**Selecting a crystal with a target transverse speed of sound from crystals of space group Pnma**

The aim is to identify, among 9 crystals of space group Pnma, one with a transverse speed of sound of 4.05 km/s within 0.10 km/s, and to this end the candidates are calculated one at a time with MACE-MPA-0+D3(BJ) in MACE.

The mean nearest-neighbour distance of each candidate, known from earlier calculations, is listed in the following table.

```
candidate  mean nearest-neighbour distance (Å)
MgGeO3                                  1.9303
ScTa3O9                                 1.9921
Zn2BrN                                  2.0668
LaLuSe3                                 2.7816
Y2Se2O                                  2.4673
Lu3NbO7                                 2.0755
Y3NbO7                                  2.1088
Al2GeO5                                 1.7646
Al2SnO5                                 1.8131
```

Among crystals of space group Pnma, a larger mean nearest-neighbour distance has mostly gone together with a lower transverse speed of sound in earlier results, which provides a guide for the search. The first candidate is Al2GeO5, and its transverse speed of sound is calculated to be 4.51 km/s. Because the value exceeds the target, ScTa3O9 is tried next, since its mean nearest-neighbour distance of 1.9921 Å is larger. It returns 2.99 km/s. The last two results, joined by a straight line, point to a mean nearest-neighbour distance of about 1.8334 Å. The search therefore continues with Al2SnO5, whose mean nearest-neighbour distance of 1.8131 Å is the closest among those left, and obtains 3.65 km/s. Across the three runs carried out, no crystal met the requirement. The guiding rule and the values already obtained indicate that the desired mean nearest-neighbour distance should lie between 1.7646 Å and 1.8131 Å, and because none of the untried candidates falls inside these bounds, the search was brought to an end. The nearest value was found for Al2SnO5, namely 3.65 km/s.